Question: at which biaxial strain in the (010) plane does the in-plane stress of RuWO4 (Cmmm) reach -15.777 GPa, within 1.000 GPa? Calculations with PBEsol in VASP are used to answer it. Runs are possible only at the following settings: -2, -1, +1 and +2 %.

The first run, at +1 %, gives 6.469 GPa. With the result too high, the search turns to the side indicated by physics: more stretching needs more tensile stress. Accordingly, -1 % is run next and returns -7.301 GPa.

Fitting a straight line to the last two results puts the target near -2.2 %. The run is made at -2 %, the nearest available setting, and gives -15.572 GPa. With this result inside the tolerance of the target, the search is complete.

Below, the complete sequence of runs is given as a table, from first to last.

| strain (%) | in-plane stress (GPa) |
|---|---|
| 1 | 6.469 |
| -1 | -7.301 |
| -2 | -15.572 |